Target: a band gap of 1.898 eV for GaP (zinc blende), to within 0.008 eV. Variable: pressure. Calculations: MS2, GPAW. Calculations are available only at 0, 2, 4 and 8 GPa.

At 4 GPa, the calculation yields 1.863 eV. This is too low. The direction of the dependence is not yet known, so a second run is made at 2 GPa. It gives 1.900 eV. The deviation from the target 1.898 eV is within the tolerance, so the search stops here. An interpolated estimate of the setting for exactly 1.898 eV is 2.11 GPa.